### Target density for SrHgPBr (Pmm2): a search over strain along [001] under uniaxial stress

At which strain along [001] under uniaxial stress does the density of SrHgPBr (Pmm2) reach 5.104 g/cm³, within 0.009 g/cm³? I answer this with PBE calculations in the unnamed plane-wave code. Available settings: -2, -1, 0, +1 and +2 %. Calculations at other settings are not possible.

Starting at 0 %, I get 5.190 g/cm³. My current result is too high, and stretching a crystal usually lowers its density. I therefore chose +1 % and obtained 5.148 g/cm³.

Drawing a straight line through the last two results puts the target near +2.0 %. At +2 %, the nearest setting, I obtain 5.104 g/cm³. It matches the target of 5.104 g/cm³ within the tolerance. Search complete.